## Search over pressure for a wanted lattice parameter b of TiPt3Se7S (Pm)

The aim was to find the pressure at which the lattice parameter b of TiPt3Se7S (Pm) reached 3.630 Å, within 0.001 Å. Calculations with r2SCAN+D3(BJ) in VASP were used to answer this. The set of settings at which runs could be made was restricted to 0, 1, 2, 3 and 4 GPa.

The first run, at 0 GPa, gave 3.652 Å. The current value was too high, and pressure usually shortens the lattice parameters. Accordingly, 1 GPa was chosen as the next setting. Its run gave 3.648 Å.

Continuing in the same direction, the next run was made at 2 GPa. The result was 3.642 Å. The last two runs, joined by a straight line, pointed to about 4.0 GPa. At 4 GPa, the closest available setting, the result was 3.630 Å. With the result within the tolerance around the target of 3.630 Å, the search was complete after four runs.